The minimum direct gap of 10 crystals of 5 elements is calculated one candidate at a time, with PBE0@PBE in GPAW, until one reaches 2.039 eV within 0.100 eV. The crystal structures had been relaxed with PBE before these calculations. Each candidate is listed with its known mean atomic mass:

```
candidate       structure  mean atomic mass (u)
HfSiGe3SnN8            Pm                    47
Al4Ga2Sb4AsP         P3m1                    70
CaZrSnPbO6          F-43m                    55
Na2ZrAlBO6            R3m                    25
Mg2Al2GaInO8           Pm                    30
NaLiTaNbO6             R3                    40
BaCaYNbO6           F-43m                    46
Li3AlMo2As2O14        P-1                    28
KSrHfBiO6           F-43m                    61
NaLiTaNbSe6            R3                    78
```

The choice is guided by earlier results for crystals of 5 elements: a higher mean atomic mass usually comes with a smaller minimum direct gap. The first candidate is Mg2Al2GaInO8, with a minimum direct gap of 5.033 eV. The value lies above the target, so KSrHfBiO6 is chosen for its higher mean atomic mass, 61 u. It yields 3.662 eV. This is too high, so the next candidate has a higher mean atomic mass: NaLiTaNbSe6, with 78 u. It gives 1.969 eV. This meets the target within the tolerance, so the search ends here with this crystal.